To find a Fermi velocity of 5.76 ×10⁵ m/s within 0.40 ×10⁵ m/s among 13 crystals that contain mercury, we calculated the candidates one at a time with PBE in FLEUR MaX-R8.1.

The mean atomic mass is already known for every candidate and is listed below.

| candidate | structure | mean atomic mass (u) |
|---|---|---|
| CdHgSbCl | P3m1 | 117.6 |
| HgPbSe2 | R-3m | 141.4 |
| Hg2PdPt | C2/m | 175.7 |
| NiCuHg2 | P4/mmm | 130.9 |
| LuHg | CsCl type | 187.8 |
| Mn2CdHg | Heusler | 105.7 |
| CdFe2Hg | Heusler | 106.2 |
| LaHgTe2 | R-3m | 148.7 |
| AuHg | NiAs type | 198.8 |
| CdCo2Hg | Heusler | 107.7 |
| MgHgS2 | P4/mmm | 72.3 |
| TiHgPt2 | Heusler | 159.7 |
| CdHg2 | I4/mmm | 171.2 |

In earlier results for crystals that contain mercury, the ones with a higher mean atomic mass have mostly had a higher Fermi velocity too. We use this to pick the next candidate.

First up is CdHg2. Its Fermi velocity comes out at 10.82 ×10⁵ m/s.

Too high. We move to a lower mean atomic mass and try CdCo2Hg (107.7 u), which gives 1.52 ×10⁵ m/s.

Drawing a straight line through the last two points, the target should sit near a mean atomic mass of 136.7 u. HgPbSe2 is nearest among those left, with 141.4 u, and comes out at 4.47 ×10⁵ m/s.

From the last two results, a straight line suggests a mean atomic mass of roughly 156.1 u. We try TiHgPt2 (159.7 u), the nearest remaining, and get 4.54 ×10⁵ m/s.

No match this time. For the target (5.76 ×10⁵ m/s), the results and the selection rule point to a mean atomic mass somewhere between 159.7 u and 171.2 u, and none of the candidates left to try lies there. Closest so far: TiHgPt2, with 4.54 ×10⁵ m/s.